Finding the biaxial strain in the (100) plane at which the maximum zone-centre phonon frequency without LO shift of PtSnS4 (P2/m) is 329.9 cm⁻¹, within 0.4 cm⁻¹, took several PBE+D3(BJ) calculations in the unnamed plane-wave code, which I describe below. Runs are possible only at -1, -0.5, 0, +0.5 and +1 %, so that is the set of settings to choose from.

My starting point was +1 %, and the result there was 328.2 cm⁻¹. Since the starting run sat at the extreme end of the range and its result was already too low, the search could only move the other way. I tried +0.5 % next and got 330.1 cm⁻¹. Since this lies within the tolerance, the search was complete after two runs.